At what biaxial strain in the (0001) plane does the band gap of Ca3LiMgB3N6 (R-3m) reach 2.02 eV, within 0.01 eV? Calculations with BLYP in SIESTA 5.4.2 answer this. Calculations can be done for 0, +1.2, +2.4 and +3.6 % and for no other setting.

Start at 0 %. This gives 2.05 eV.
The result is too high, and the first run sat at the edge of the range. So only one direction is left. Running +2.4 % gives 1.98 eV.
A straight line through the last two runs reaches the target near +1.0 %. The nearest available setting is +1.2 %, which gives 2.02 eV.
That is within the tolerance, so no further run is needed. Total: three runs.